**Adjustment of strain along [110] under uniaxial stress to reach a set effective hole mass for HfSiO4 (I4_1/amd)**

This search determined the strain along [110] under uniaxial stress at which the effective hole mass of HfSiO4 (I4_1/amd) equalled 2.26 mₑ within 0.01 mₑ, using r2SCAN in VASP 6.6.1. Only the settings -1.5, -0.75, 0, +0.75 and +1.5 % were open to calculation.

A first calculation at 0 % yielded 2.29 mₑ.

The value lay above the target. Since a single run gave no direction, a second was made at -1.5 %, giving 2.23 mₑ.

A linear estimate from the last two runs gave about -0.75 %, and the calculation was therefore made at -0.75 %, the nearest setting, yielding 2.26 mₑ.

With this value inside the tolerance, the search was complete after three runs.